Matching a set minimum direct gap within a group of crystals that contain silicon

We search 12 crystals that contain silicon for a minimum direct gap of 2.53 eV, within 0.30 eV. Each candidate needs its own calculation. These use HISS in the unnamed code. These calculations start from structures relaxed with HSE06.

The following table gives the known mean atomic mass of every candidate.

```
candidate	structure	mean atomic mass (u)
ZnCuAgSiTe4	I-4	96.9
SiO2	C222_1	20.0
ZnSiO3	R-3	28.3
RuSi	P2_13	64.6
SiSe2	C222_1	62.0
CuAgHgSiTe4	I-4	113.8
Ag2SiSe3	Cmc2_1	80.1
SiS2	C222_1	30.7
Cu2SiS3	Cmc2_1	41.9
CdCuAgSiTe4	I-4	102.8
Cd2SiSnP4	I-4	61.9
CdSiN2	Pna2_1	42.1
```

Earlier results for crystals that contain silicon show a trend. Those with a higher mean atomic mass mostly have a smaller minimum direct gap. We use this to choose the next candidate.

The first candidate is CuAgHgSiTe4. Its minimum direct gap comes out as 1.01 eV.

The last result is too low. We therefore try ZnCuAgSiTe4, whose mean atomic mass of 96.9 u is lower. This gives 1.32 eV.

By a straight line through the last two results, we need a mean atomic mass of about 30.9 u. SiS2 has 30.7 u, the nearest value left. Its result is 4.29 eV.

The last two results give a linear estimate. The target should lie at a mean atomic mass of about 69.9 u. Among those left, RuSi is closest at 64.6 u. It yields 1.09 eV.

Draw a straight line through the last two points. It meets the target at a mean atomic mass of about 49.3 u. We take CdSiN2, with 42.1 u, which gives 4.14 eV.

A linear estimate from the last two results points to a mean atomic mass near 54.0 u. The closest remaining candidate is Cd2SiSnP4 (61.9 u). The result is 2.39 eV.

This is the crystal we were looking for. The search stops here.